# Finding a crystal with a given shear modulus among crystals that contain boron

Among 11 crystals that contain boron, the one with a shear modulus of 166.5 GPa is to be found, to within 5.0 GPa. The candidates are calculated one at a time in UPET 0.3.1 with PET-OMat-S.

For each candidate, the formation energy has been calculated before. The values are as follows.

```
candidate     structure  formation energy (eV/atom)
Al2GaBSb2As2         Cm                       -0.07
AlGa2B3N6          P3m1                       -0.64
B4PN3                Pm                       -0.60
Fe2CoNiB4        Pmc2_1                       -0.34
AlGa2B3N6          P31m                       -0.64
Fe3CoB4              Pc                       -0.36
Mn3FeCo4B4         Amm2                       -0.31
ScAlB4             Pmmm                       -0.46
TaNb2B2          P4/mbm                       -0.65
AlBSb2              R3m                        0.31
GaBAsN              R3m                       -0.27
```

In earlier results for crystals that contain boron, crystals with a higher formation energy mostly showed a lower shear modulus. Candidates are therefore picked with this trend in mind.

To begin with, the shear modulus of AlGa2B3N6 (P31m) is calculated. It is 124.3 GPa.

The value is too low. The next candidate is therefore TaNb2B2, whose formation energy of -0.65 eV/atom is lower, and 167.0 GPa is found for it.

Since the result is close enough to the target, 166.5 GPa, this crystal is taken as the answer.